At which biaxial strain in the (001) plane does the band gap of Si5SnC6 (Cm) reach 1.834 eV, to within 0.007 eV? Calculations with GFN1-xTB in tblite answer the question. The available runs cover -3, -2, -1 and 0 % and nothing in between.

The search opens at 0 %, where the result is 1.909 eV. The search began at one boundary of the settings, where the value proved too high. Moving to the only side left, it tries -1 % and finds 1.885 eV. A linear estimate from the last two results points to about -3.1 %. We run the nearest available setting, -3 %, and get 1.771 eV. Drawing a straight line through the last two points puts the target near -1.9 %. The closest setting we can use is -2 %, and it yields 1.836 eV. With 1.836 eV at -2 %, the target is reached, after four runs.